The aim is to identify which of 9 crystals that contain strontium has a Debye temperature of 436 K, to within 20 K. The Debye temperature is calculated with PBEsol in GPAW, one candidate at a time.

The following table lists the volume per atom of the candidates, taken from earlier calculations.

| candidate | volume per atom (Å³) |
|---|---|
| SrO (rock salt) | 16.91 |
| Sr3BiP (Pm-3m) | 37.08 |
| Ba3Sr (Fm-3m) | 56.51 |
| SrI2 (fluorite) | 41.26 |
| Sr2HfSnO6 (C2/m) | 13.40 |
| SrNbO3 (cubic perovskite) | 12.92 |
| SrO (zinc blende) | 21.44 |
| SrGeO3 (cubic perovskite) | 11.08 |
| BaSrHf2O6 (P4/mmm) | 14.20 |

Earlier results for crystals that contain strontium show that those with a larger volume per atom mostly have a lower Debye temperature. This tendency guides the choice of candidates here.

1. The search begins with BaSrHf2O6, for which the calculation gives 495 K.
2. This value is too high, so a crystal with a larger volume per atom is considered next: SrO (rock salt), whose volume per atom is 16.91 Å³. It gives 439 K.

With a value of 439 K, SrO (rock salt) lies within the tolerance of the target, and two runs suffice.